The question is at which number of layers the band gap of Ga2TeSe (P6_3mc) reaches 0.83 eV, within 0.04 eV. Calculations with LDA in CP2K 2026.2 answer it. Structures were not relaxed in this step. They had been relaxed beforehand with r2SCAN+D3(BJ). Calculations can be performed at 1, 2, 3 and 4 layers and at no other setting.

A first run at 1 layer gives 1.17 eV.

Step one took the extreme setting. The value came out too high. This leaves settings on a single side. 2 layers is chosen next. The result is 0.81 eV.

This value is within the tolerance around the target of 0.83 eV. The search is complete after two runs.